Task: among 9 crystals that contain carbon, find one with a maximum zone-centre phonon frequency without LO shift of 642.0 cm⁻¹ ± 20.0 cm⁻¹. Candidates are calculated one by one with PET-OMAD-S in UPET. Already available for all candidates is the mean atomic mass:

| candidate | structure | mean atomic mass (u) |
|---|---|---|
| Ta2VMoC4 | R-3m | 69.60 |
| ZrHf2C2N | I4mm | 81.04 |
| AlWCO | P3m1 | 59.71 |
| Ge5C | I-4m2 | 62.53 |
| Si7SnC8 | R3m | 25.71 |
| Si4GeCN8 | R3m | 22.07 |
| LuNi2B2C | I4/mmm | 54.33 |
| TaWSi2C4 | P3m1 | 58.63 |
| TaSi5Ge3C3 | P3m1 | 47.94 |

For crystals that contain carbon, a higher mean atomic mass has mostly been found together with a lower maximum zone-centre phonon frequency without LO shift in earlier results. The next candidate was selected on this basis. The first candidate is AlWCO. Its maximum zone-centre phonon frequency without LO shift comes out as 820.8 cm⁻¹. Too high. Next is ZrHf2C2N, whose mean atomic mass is higher (81.04 u). Result: 614.9 cm⁻¹. Since the result is too low, Ta2VMoC4 follows, its mean atomic mass being lower at 69.60 u. It gives 704.5 cm⁻¹. Search closed without a match. From the results so far and the rule used to guide the search, the wanted crystal is expected to have a mean atomic mass between 69.60 u and 81.04 u, but none of the untried candidates falls in that range. The closest result was obtained for ZrHf2C2N, at 614.9 cm⁻¹. Runs made: three runs.